Search among crystals that contain lanthanum for a crystal with the wanted density of states near the Fermi level

The question is which of 13 crystals that contain lanthanum has a density of states near the Fermi level of 0.546 states/eV per atom, to within 0.040 states/eV per atom. The density of states near the Fermi level is calculated for one candidate at a time with PBEsol in the unnamed code. For each candidate, the volume per atom from previous calculations is listed below.

```
candidate,structure,volume per atom (Å³)
LaZnNi2Si,I4mm,16.364
LaCd,CsCl type,28.814
La6MgZn,P4/mmm,30.087
La2FeSnS6,Fm-3m,20.763
LaB6,Pm-3m,10.063
LaPt2SiGe,Pmm2,18.465
La2CdCu,P4/mmm,25.723
LaNi2,cubic Laves,15.769
LaTe,NiAs type,33.320
LaAl2Ge2,P-3m1,22.012
CaLaMg4,F-43m,27.437
LaLu,WC type,31.064
LaMgBN,P4/nmm,15.409
```

The choice is steered by earlier results for crystals that contain lanthanum, in which volume per atom and density of states near the Fermi level mostly rise together, a larger volume per atom going with a higher density of states near the Fermi level. A first run on La2FeSnS6 returns a density of states near the Fermi level of 0.602 states/eV per atom. Above target, hence a candidate with a smaller volume per atom: LaPt2SiGe, with 18.465 Å³, giving 0.542 states/eV per atom. That is the one. Two runs in all.